Using VASP with PBEsol, we locate the strain along [001] under uniaxial stress at which AlP (zinc blende) reaches a transverse strain of 0.353 % to within 0.070 %. The available settings are limited to -2, -1, +1 and +2 %.

The first run, at −2 %, gives 0.699 %. The current value is too high. Since a crystal that is stretched in one direction usually shrinks across it, the next run uses +1 % and gives −0.337 %.

A linear estimate from the last two runs places the target near −1.0 %. We run the closest available setting, −1 %, and obtain 0.346 %. This value is within the tolerance, which ends the search.